### Screening crystals of space group R-3m by mean nearest-neighbour distance

Goal of this workflow: among 12 crystals of space group R-3m, find one whose mean nearest-neighbour distance is within 0.0400 Å of 1.8576 Å. The candidates are calculated one at a time in SIESTA at the WC level.

We already have the mean atomic mass of all candidates. Here it is:

\begin{tabular}{lr}
\hline
candidate & mean atomic mass (u) \\
\hline
TiVC2 & 30.71 \\
Rb4Au7Sn2 & 150.62 \\
Zn2GaIn3O8 & 48.07 \\
Ba2CaB2O6 & 39.30 \\
BaC2 & 53.78 \\
KYS2 & 48.03 \\
NaLaO2 & 48.47 \\
AlAgSe2 & 73.20 \\
Na4HgSb2 & 76.58 \\
Au2O3F & 76.82 \\
LiAlO2 & 16.48 \\
ZrHgN2 & 79.96 \\
\hline
\end{tabular}

Previous results for crystals of space group R-3m show mean nearest-neighbour distance mostly increasing with mean atomic mass, so the candidates are chosen with that in mind. For Rb4Au7Sn2, the first candidate, we get 2.9423 Å. Too high, so we pick a candidate with a lower mean atomic mass. BaC2 has 53.78 u and gives 1.8656 Å. This is the crystal we were looking for, and the search ends here.